At what biaxial strain in the (001) plane does HfC (rock salt) reach a maximum zone-centre phonon frequency without LO shift of 471 cm⁻¹, to within 3 cm⁻¹? Calculations with PBE in CP2K can settle this. Only the following settings are available for the runs: -2.4, -1.6, -0.8 and 0 %.

I started at 0 %, which gives 424 cm⁻¹. Too low on the first try, and that try was already at one end of the range. So the remaining candidates all lie on one side, and the next run uses -1.6 %, giving 469 cm⁻¹. The result is within the tolerance around the target, which ends the search after two runs.